The task is to determine the biaxial strain in the (001) plane at which the density of Ga5InN6 (Cm) reaches 6.10 g/cm³, within 0.02 g/cm³. This is addressed by calculations with PET-OMAD-S in UPET. Only the following settings can be evaluated: 0, +1.5, +3 and +4.5 %.

A first calculation at 0 % yields 6.30 g/cm³.

With the result too high, the next setting is chosen on the side indicated by physics: stretching a crystal usually lowers its density. The run at +1.5 % returns 6.19 g/cm³.

Using a linear estimate from the last two runs, the target lies at about +2.7 %. The nearest available setting, +3 %, gives 6.09 g/cm³.

This meets the tolerance, and the search is complete after three runs.